Selecting by maximum lasting d-shell moment among crystals that contain aluminium

Among 14 crystals that contain aluminium, I wanted to find one with a maximum lasting d-shell moment of 0.46 μB, allowing 0.01 μB. Rather than calculating all of them, I computed the maximum lasting d-shell moment with PBEsol+DMFT in w2dynamics for one candidate after another. The geometries come from an earlier relaxation with r2SCAN. The DMFT results are for the paramagnetic state at 600 K. The table below gives the maximum instantaneous d-shell moment for each candidate, as obtained in earlier calculations.

<table>
<tr><th>candidate</th><th>max. instantaneous moment of a d shell (μB)</th></tr>
<tr><td>V3Al (Pm-3n)</td><td>1.95</td></tr>
<tr><td>AlNi2Cu (P4/mmm)</td><td>0.96</td></tr>
<tr><td>TiAlWC (P-3m1)</td><td>1.55</td></tr>
<tr><td>Nb2Al3Ni (P6_3/mmc)</td><td>1.74</td></tr>
<tr><td>TiAl5 (R-3c)</td><td>1.70</td></tr>
<tr><td>Al4Ni3Ag (Cmmm)</td><td>0.93</td></tr>
<tr><td>TiAlN2 (R-3m)</td><td>1.44</td></tr>
<tr><td>HfAlCo2 (P4/mmm)</td><td>1.41</td></tr>
<tr><td>Al3Co2Ag (P4/mmm)</td><td>1.32</td></tr>
<tr><td>Al3NiIrRu (P3m1)</td><td>1.35</td></tr>
<tr><td>AlCoGe (P4_2/mmc)</td><td>1.31</td></tr>
<tr><td>TiMnAlPt (F-43m)</td><td>1.75</td></tr>
<tr><td>Al5Ru (I4/mcm)</td><td>1.35</td></tr>
<tr><td>AlCo2Si2 (P-3m1)</td><td>1.28</td></tr>
</table>

In earlier results for crystals that contain aluminium, the maximum instantaneous d-shell moment and the maximum lasting d-shell moment have mostly risen together, a larger maximum instantaneous d-shell moment going with a larger maximum lasting d-shell moment. I follow this trend in picking the next candidate.

I began with TiMnAlPt, for which the maximum lasting d-shell moment comes out as 0.14 μB. Too low. The next choice is therefore V3Al, with a larger maximum instantaneous d-shell moment of 1.95 μB. Its result is 0.46 μB. With this, I have found the crystal sought. The search took two runs.